Which of 13 crystals of four elements has a formation energy of -1.65 eV/atom, within 0.09 eV/atom? We calculate the formation energy with r2SCAN in VASP 6.6.1, one candidate at a time. We start from the mean nearest-neighbour distance of each candidate, which earlier calculations have already provided:

\begin{tabular}{lrr}
\hline
candidate & structure & mean nearest-neighbour distance (Å) \\
\hline
Y2Al3InN6 & C2/m & 2.15 \\
Ti2NbSi2Ge & P2/m & 2.58 \\
LaScB2Te6 & R-3 & 2.35 \\
YGaIn2N4 & Pm & 2.07 \\
Cd5Te2Se2S & Imm2 & 2.68 \\
AlIn7Sb2As6 & Pm & 2.62 \\
ScTlCu2O4 & P-6m2 & 1.92 \\
Mg2TiGeO6 & C2/m & 1.94 \\
BaFe2SnO6 & P4/mmm & 2.09 \\
YScGaN3 & Imm2 & 2.20 \\
HfTiSi2O8 & P3 & 1.66 \\
Cs2LiScCl6 & R-3m & 2.73 \\
ZnCd5SeS5 & P2 & 2.47 \\
\hline
\end{tabular}

The choice of candidate is guided by earlier results for crystals of four elements, in which a larger mean nearest-neighbour distance mostly came with a higher formation energy.

We begin with YScGaN3. Its formation energy comes out as -1.35 eV/atom. That is too high. Moving to a smaller mean nearest-neighbour distance, we take BaFe2SnO6, whose mean nearest-neighbour distance is 2.09 Å. Its result is -1.71 eV/atom. The search ends here, as this crystal matches what we were looking for.